# Finding the biaxial strain in the (100) plane that gives TiNiSi (Pnma) the wanted density

For TiNiSi (Pnma), we look for the biaxial strain in the (100) plane at which the density comes to 5.639 g/cm³, allowing 0.020 g/cm³ either way. We use PBE in VASP for each calculation. For this question, the runs are limited to -1.5, 0, +1.5 and +3 %. Other settings cannot be computed here.

We start at +1.5 % and get 5.534 g/cm³. The value so far is too low. Since stretching a crystal usually lowers its density, the next run uses −1.5 %, and it gives 5.744 g/cm³.

A straight line through the last two runs reaches the target at about 0.0 %. The nearest setting available is 0 %, and it gives 5.638 g/cm³. We have hit the target of 5.639 g/cm³ closely enough, so no more runs are needed. In total the search took three runs.